# Matching a target maximum zone-centre phonon frequency without LO shift within crystals that contain rubidium

The study searches 15 crystals that contain rubidium for one with a maximum zone-centre phonon frequency without LO shift of 334 cm⁻¹, within 30 cm⁻¹. We compute the maximum zone-centre phonon frequency without LO shift for one candidate after another, using MACE-MPA-0 in MACE 0.3.16. Each candidate already has a calculated volume per atom, shown in the table.

| candidate | volume per atom (Å³) |
|---|---|
| Rb4AuIrC4 (P-3m1) | 26.95 |
| RbInS2 (I4/mcm) | 28.91 |
| Rb5Sr2As3 (I4/mmm) | 39.46 |
| RbIn2MoF6 (Fm-3m) | 20.95 |
| RbHf2InO6 (P4/mmm) | 15.37 |
| RbLiNb2O6 (R3) | 16.96 |
| RbLiTa2O6 (R32) | 12.79 |
| RbSrLaTeO6 (F-43m) | 16.01 |
| Rb3Sb (P6_3/mmc) | 50.22 |
| RbYHf2O6 (P4/mmm) | 13.86 |
| RbCaInP2 (P-4m2) | 34.34 |
| RbCaHfNbO6 (F-43m) | 13.80 |
| CsRbAgBiCl6 (F-43m) | 32.88 |
| RbNaO (P4/nmm) | 23.00 |
| RbLaHf2O6 (P4/mmm) | 14.17 |

The choice follows a trend in earlier results for crystals that contain rubidium: a larger volume per atom usually comes with a lower maximum zone-centre phonon frequency without LO shift.

For Rb3Sb, the first candidate, we obtain a maximum zone-centre phonon frequency without LO shift of 85 cm⁻¹.

Since the value lies below the target, we choose a smaller volume per atom and calculate Rb5Sr2As3 (39.46 Å³), which gives 125 cm⁻¹.

Too low. The next candidate, RbCaInP2, has a smaller volume per atom (34.34 Å³) and yields 271 cm⁻¹.

A linear estimate from the last two results suggests a volume per atom of about 32.13 Å³. Among those left, CsRbAgBiCl6 is closest with 32.88 Å³. Its result is 263 cm⁻¹.

Against expectation from the volume per atom, the value for CsRbAgBiCl6 lies further from the target. We carry on with the search. Since the value lies below the target, we choose a smaller volume per atom and calculate RbInS2 (28.91 Å³), which gives 315 cm⁻¹.

With this result the search finds its crystal and stops after five runs.